# Searching crystals of space group Pmm2 for a given net spin moment per atom

Among 11 crystals of space group Pmm2, I looked for one with a net spin moment per atom of 1.10 μB to within 0.03 μB, running optB88-vdW in SIESTA on one candidate after the other. Before these calculations, the structures had been relaxed with PBEsol.

For each candidate, the density of states near the Fermi level from earlier calculations is as follows.

```
candidate   DOS within 0.2 eV of the Fermi level (states/eV per atom)
Fe2Ni4PdPt                                                      0.788
CoNiPd2                                                         1.052
TiCo2Ag                                                         0.939
MnFe2Ni4Pt                                                      0.963
Co2NiAg                                                         1.175
Fe2CoNi4Pt                                                      0.678
Fe2Ni4PtIr                                                      1.012
NiPd2Pt                                                         1.575
MnNiPd2                                                         1.143
NiPd2Rh                                                         1.672
Co2AgIr                                                         1.114
```

For crystals of space group Pmm2, earlier results link a higher density of states near the Fermi level to a smaller net spin moment per atom in most cases. This is used to pick the next candidate.

1. First up is NiPd2Rh. Its net spin moment per atom comes out at 0.42 μB.
2. The result is below the target, so I moved to a crystal with a lower density of states near the Fermi level, namely MnNiPd2 at 1.143 states/eV per atom. It gives 1.12 μB.

With this result inside the tolerance, the search is complete after two runs.